## Finding a crystal with a chosen ionisation energy among films that contain aluminium

The task is to find, among 11 films that contain aluminium, one whose ionisation energy is 8.1 eV to within 0.1 eV. Each candidate is calculated in turn with HSE06@PBE in GPAW 26.7.0. These calculations start from structures that had already been relaxed with PBE. Earlier calculations give the band gap of each candidate, listed in the table below.

```
candidate	crystal structure	film	band gap (eV)
Al2Ga2AsP3(010)	Cm	9.8 Å	2.24
Al2O3(11-20)	R3m	10.6 Å	5.01
AlGaInN3(11-20)	P3m1	4.9 Å	1.68
Al2InSb3(11-20)	P3m1	4.5 Å	1.89
HfAl2CdO6(11-20)	P-3m1	3.4 Å	4.42
AlGa2As3(11-20)	P3m1	4.1 Å	2.39
AlInS3(10-10)	R-3	5.5 Å	2.77
AlGaInAs3(11-20)	P3m1	8.3 Å	1.76
AlN(10-10)	wurtzite	13.5 Å	3.93
AlB2N3(010)	Cm	6.6 Å	3.42
Al4GaP5(100)	I-4	17.4 Å	1.56
```

Among films that contain aluminium, a larger band gap mostly goes with a higher ionisation energy, according to earlier results. This helps us choose the next candidate.

Starting with AlGaInAs3(11-20), we find an ionisation energy of 5.5 eV. We are below the target, so we move to Al2O3(11-20), with a larger band gap of 5.01 eV. Its result is 8.1 eV. This is the crystal we were looking for, so the search ends after two runs.